## Searching over the biaxial strain in its plane for a target film height in La2GeBr2 (single layer)

At what biaxial strain in its plane does the film height of La2GeBr2 (single layer) reach 6.74 Å, to within 0.01 Å? We answer this with calculations using LDA in Quantum ESPRESSO. The runs are restricted to 0, +0.8, +1.6 and +2.4 %, and no other settings can be used.

The first calculation is made at 0 % and gives 6.80 Å. At the extreme setting the value is too high. With no setting further out to try, the search has to continue on the opposite side, and +0.8 % is the next candidate. Its result is 6.74 Å. The target of 6.74 Å is met within the tolerance, and the search ends here.